# Finding the uniaxial strain along y that gives ZnS (wurtzite) the wanted shortest interatomic distance

The question is at which uniaxial strain along y the shortest interatomic distance of ZnS (wurtzite) reaches 2.316 Å, within 0.002 Å. I answered it with PBE calculations in the unnamed plane-wave code. For reference, the setup only allows runs at -4.07, -0.68, 0 and +0.88 %.

The first run, at 0 %, gives 2.357 Å.

The current value is too high, and stretching a crystal usually moves its atoms apart. That makes -0.68 % the sensible next step. It gave 2.350 Å.

Going by a straight line through the previous two points, the target should be near -3.98 %. At -4.07 %, the nearest setting on offer, the result is 2.317 Å.

Good enough, as it's inside the tolerance, and the search ends there.